### Tuning the maximum zone-centre phonon frequency without LO shift of Si2N2O (Cmc2_1): a search over strain along [100] under uniaxial stress

This entry records a search for the strain along [100] under uniaxial stress that brings the maximum zone-centre phonon frequency without LO shift of Si2N2O (Cmc2_1) to 1087.57 cm⁻¹, with a tolerance of 3.00 cm⁻¹. Each run uses PET-MAD-S 1.6+D3(BJ) in UPET. The settings open to calculation are limited to -2, -1, 0, +1 and +2 %.

At 0 %, the first calculation gives 1061.07 cm⁻¹. As the result is too low and the direction is not yet known, a further run is made at -2 %. This gives 1089.21 cm⁻¹. As this is within the tolerance around the target, the search ends.